## Which of the crystals of space group P6/mmm has the wanted basal-plane product of resistivity and mean free path

The question was which of these 13 crystals of space group P6/mmm has a basal-plane product of resistivity and mean free path of 5.85 ×10⁻¹⁶ Ω m², give or take 0.50 ×10⁻¹⁶ Ω m². I ran the candidates one by one with r2SCAN in the unnamed plane-wave code. Here is the Fermi velocity of each candidate from earlier calculations.

| candidate | mean Fermi velocity (×10⁵ m/s) |
|---|---|
| Hf | 3.44 |
| SrGa2 | 5.74 |
| ScB2 | 6.30 |
| VB2 | 5.11 |
| TaC2 | 7.95 |
| Al2Mo | 4.03 |
| YSi2 | 7.26 |
| NbC2 | 8.40 |
| SrSi2 | 6.63 |
| Cu2W | 2.85 |
| W | 3.69 |
| LaCu2 | 5.70 |
| SrB2 | 4.22 |

Among crystals of space group P6/mmm, a higher Fermi velocity mostly goes with a smaller basal-plane product of resistivity and mean free path. That guides the choice here.

First up was ScB2. The result was 9.93 ×10⁻¹⁶ Ω m². Too high. Next was TaC2, with a higher Fermi velocity of 7.95 ×10⁵ m/s. The result was 4.74 ×10⁻¹⁶ Ω m². The last two results, on a straight line, call for a Fermi velocity near 7.60 ×10⁵ m/s. Among the remaining crystals, YSi2 is closest with 7.26 ×10⁵ m/s. Its result was 6.70 ×10⁻¹⁶ Ω m². The search came up empty after three runs. For a target of 5.85 ×10⁻¹⁶ Ω m², the results and the search rule say the Fermi velocity should lie between 7.26 ×10⁵ m/s and 7.95 ×10⁵ m/s. No untried candidate does. YSi2 was the closest, at 6.70 ×10⁻¹⁶ Ω m².